**Finding an effective electron mass match among crystals that contain tin**

Search across 10 crystals that contain tin. Target effective electron mass: 1.6 mₑ ± 0.1 mₑ. Each candidate is run with rev-vdW-DF2 in VASP. Band gap of the candidates, from earlier calculations:

| candidate | structure | band gap (eV) |
|---|---|---|
| MnSnCl6 | R3 | 1.099 |
| Ge7SnTe2Se5S | Pm | 0.510 |
| SnICl | Pnma | 2.317 |
| ZnSn7S8 | Cm | 0.597 |
| SiSnP2 | R3m | 0.475 |
| ZnSn2O3 | P4mm | 1.247 |
| V2Sn3O8 | C2 | 1.950 |
| ZrSnCl6 | P-31m | 2.353 |
| SnPbBr4 | P2/m | 1.927 |
| CaSnO2 | P4mm | 1.490 |

Guide for the selection: in earlier results for crystals that contain tin, band gaps and effective electron masses mostly rise together.

Starting with Ge7SnTe2Se5S, the effective electron mass comes out as 0.2 mₑ. Result too low. Next candidate V2Sn3O8, band gap 1.950 eV, larger than before. Result 1.6 mₑ. Match found after two runs: this is the crystal that was sought.